## InAs (zinc blende): setting the density by pressure

The question is which pressure brings the density of InAs (zinc blende) to 5.78 g/cm³, within 0.02 g/cm³. Calculations with r2SCAN+rVV10 in VASP answer it. The available settings are 0, 1, 2, 3 and 4 GPa. No others can be run.

Starting at 0 GPa yields 5.59 g/cm³. The value so far is too low. It is known that pressure raises the density. This points to 1 GPa. The run there gave 5.68 g/cm³. Fitting a straight line to the last two points puts the target at about 2.1 GPa. The run at 2 GPa, the nearest option, gives 5.77 g/cm³. This meets the target of 5.78 g/cm³ within the tolerance. The search stops after three runs.